Task: find which of 9 crystals of space group Pm has a lattice parameter b of 4.01 Å, within 0.01 Å. The lattice parameter b is calculated for one candidate at a time, with PBE+D4 in CP2K 2026.2.

Known mean atomic mass for all candidates:

| candidate | mean atomic mass (u) |
|---|---|
| Al7GaAs8 | 53.6 |
| GaInSbAs | 95.3 |
| Sb4TeSeS2I4 | 105.4 |
| Al4Sb2AsP | 57.2 |
| Al3GaSb2AsP | 62.5 |
| Bi2Sb2Te3Se3 | 128.1 |
| Bi2SbAsTe5Se | 133.2 |
| ZnCd3Te2Se2 | 102.0 |
| CsLaAl2As2 | 79.3 |

Guide for the choice: among crystals of space group Pm, a higher mean atomic mass has mostly come with a larger lattice parameter b in earlier results.

Run 1 is ZnCd3Te2Se2. The lattice parameter b comes out at 4.39 Å.

Too high. We choose Al7GaAs8, with a lower mean atomic mass of 53.6 u. It gives 4.02 Å.

The target was 4.01 Å. This crystal meets it, so the search stops.